# Searching among crystals of space group P4/mmm for a target Debye temperature

The task is to find which of 14 crystals of space group P4/mmm has a Debye temperature of 599.13 K, within 20.00 K. The Debye temperature is calculated one candidate at a time with PBEsol in VASP 6.6.1. From earlier calculations, the mean nearest-neighbour distance of each candidate is already known:

```
candidate   mean nearest-neighbour distance (Å)
Cs2ScAgCl6                                2.686
HfCrC2                                    2.152
CoRuSi2                                   2.434
W3MoO12                                   1.900
ScBN2                                     2.086
Cd3SnTe4                                  2.991
NiPtRu2                                   2.621
ZnAlRh2                                   2.573
MgPbSe2                                   2.922
Al5CoNi4                                  2.470
NaPb                                      3.330
NbRh                                      2.768
TiNbCN                                    2.163
Co2RuMo                                   2.563
```

For crystals of space group P4/mmm, earlier results suggest a trend: the mean nearest-neighbour distance and the Debye temperature tend to move in opposite directions, so those with a larger mean nearest-neighbour distance mostly have a lower Debye temperature. This guides which one to pick.

The search begins with NbRh. Its Debye temperature is 392.99 K. The value is too low. Going to a smaller mean nearest-neighbour distance leads to CoRuSi2 at 2.434 Å, which gives 503.21 K. The last two results, joined by a straight line, reach the target at a mean nearest-neighbour distance near 2.143 Å. HfCrC2 is the nearest remaining candidate, at 2.152 Å, and comes out at 611.62 K. This crystal is the answer, since its result is within the tolerance of the target.